Which of 13 films that contain barium reaches a surface energy of 0.65 J/m², to within 0.03 J/m²? Candidates are calculated in turn with PBEsol in SIESTA 5.4.2.

Earlier calculations provide the mean nearest-neighbour distance of all candidates, as summarized below.

| candidate | crystal structure | film | mean nearest-neighbour distance (Å) |
|---|---|---|---|
| BaZn2As2(101) | I4/mmm | 7.8 Å | 2.65 |
| BaSi2(11-20) | CdI2 type | 8.2 Å | 2.74 |
| BaRh2As2(101) | I4/mmm | 11.5 Å | 2.59 |
| BaNi2As2(001) | C2/m | 3.9 Å | 2.44 |
| BaTe(110) | rock salt | 4.9 Å | 3.28 |
| Ba2CuO3(010) | Immm | 6.2 Å | 2.16 |
| BaSrF4(11-20) | R-3m | 8.6 Å | 2.47 |
| Ba2MoO4(001) | I4/mmm | 13.5 Å | 2.23 |
| Ba2Si(111) | antifluorite | 13.9 Å | 3.40 |
| BaSe(001) | rock salt | 6.6 Å | 3.17 |
| RbBa2PCl2(11-20) | P-6m2 | 4.5 Å | 3.03 |
| BaSrI2F2(11-20) | R-3m | 6.4 Å | 2.83 |
| BaPt(11-20) | NiAs type | 7.5 Å | 2.86 |

Within films that contain barium, those with a larger mean nearest-neighbour distance have mostly shown a lower surface energy in earlier results, and the selection follows this rule.

For BaZn2As2(101), the first candidate, the result is 0.78 J/m².

A value that is too high calls for a larger mean nearest-neighbour distance, so BaSrI2F2(11-20), whose mean nearest-neighbour distance is 2.83 Å, is calculated next, giving 0.24 J/m².

A linear estimate from the last two results places the target near a mean nearest-neighbour distance of 2.69 Å. The closest remaining candidate is BaSi2(11-20) (2.74 Å), which yields 0.64 J/m².

This is the crystal that matches 0.65 J/m², found after three runs.